# Setting the lattice thermal conductivity at 300 K of RbLaO2 (R-3m) by varying the pressure

To find out at which pressure the lattice thermal conductivity at 300 K of RbLaO2 (R-3m) equals 5.59 W/(m K) to within 0.10 W/(m K), a series of PBEsol calculations was run in VASP 6.6.1. Only the settings 0, 2.5, 5 and 7.5 GPa were available for the runs.

The first run, at 0 GPa, gives 4.49 W/(m K).

A value below the target was obtained in the first run, which used a setting at one end of the range. The search is therefore continued on the one remaining side, with 5 GPa. The result is 6.48 W/(m K).

According to a straight line through the last two points, the target lies at about 2.8 GPa. The nearest setting that can be used is 2.5 GPa, which gives 5.61 W/(m K).

That is within the tolerance, so this run concluded the search.

For reference, every run from this search is collected in the following table, in the order they were made.

```json
[
  {"pressure (GPa)": 0, "lattice thermal conductivity at 300 K (W/(m K))": 4.49},
  {"pressure (GPa)": 5, "lattice thermal conductivity at 300 K (W/(m K))": 6.48},
  {"pressure (GPa)": 2.5, "lattice thermal conductivity at 300 K (W/(m K))": 5.61}
]
```